The aim here is to find the share of Al replaced by Ti that gives AlN (rock salt) a bulk modulus of 284.82 GPa, within 2.00 GPa. I ran the calculations with PBEsol in VASP. Runs can be done at 0, 25, 50, 75 and 100 % and at no other setting.

At 25 %, the first run gave 266.62 GPa. The value is too low, and one run alone does not show the direction. A second run at 50 % gave 273.57 GPa.

Following a straight line through the last two runs leads to about 90 %. The nearest available setting, 100 %, gave 299.97 GPa. A straight line through the last two runs reaches the target at about 71 %. The nearest setting available is 75 %, and it gave 286.00 GPa. Since this lies within the tolerance, no further runs were needed. The search took four runs in total.